The task is to find which of 11 crystals that contain lithium has a Young's modulus of 34.7 GPa, within 3.0 GPa. The Young's modulus is calculated for one candidate at a time, with PBE in VASP 6.6.1.

For each candidate, the volume per atom is already known from previous calculations. The table collects these values.

\begin{tabular}{lrr}
\hline
candidate & structure & volume per atom (Å³) \\
\hline
LiAl5S8 & F-43m & 18.192 \\
KLiS & P6\_3/mmc & 23.253 \\
BaLiPdH3 & P6\_3/mmc & 14.968 \\
Li2SnF6 & P-31m & 11.285 \\
LiNbTeO6 & R3 & 11.750 \\
LiHgO & P4/mmm & 13.915 \\
Li3Ga & Fm-3m & 16.002 \\
SrLi4S2Br2 & P4/mmm & 23.889 \\
LiInSe & P4/mmm & 25.903 \\
Na3Li4AgSe4 & P-43m & 22.143 \\
LiBeSb & P6\_3/mmc & 19.621 \\
\hline
\end{tabular}

The choice of candidates is guided by earlier results. For crystals that contain lithium, those with a larger volume per atom mostly have a lower Young's modulus.

A first calculation for KLiS yields a Young's modulus of 47.3 GPa. This result is too high. A crystal with a larger volume per atom is therefore next. This is SrLi4S2Br2, with a volume per atom of 23.889 Å³. It gives 35.4 GPa. The result matches the target of 34.7 GPa within the tolerance. The search ends with this crystal.